## Finding the biaxial strain in the (111) plane at which SiGe7 (P-43m) reaches a given volume per atom

The task is to determine at which biaxial strain in the (111) plane the volume per atom of SiGe7 (P-43m) comes to 22.102 Å³ within 0.060 Å³. Each run is an LDA calculation in CP2K. We are restricted to the settings -1.6, -0.8, 0, +0.8 and +1.6 %, and no other runs can be performed.

Our first run is made at -0.8 %, and it gives 21.227 Å³. So far the value is too low. Since stretching a crystal usually gives it more volume, the next setting should lie on the side that corrects this, and we therefore try 0 %, which gives 21.508 Å³. If the last two results are joined by a straight line, the target falls at about +1.69 %. We calculate at +1.6 %, the available setting nearest to it, and get 22.080 Å³. The result is within the tolerance of the target, so we stop here, having made three runs.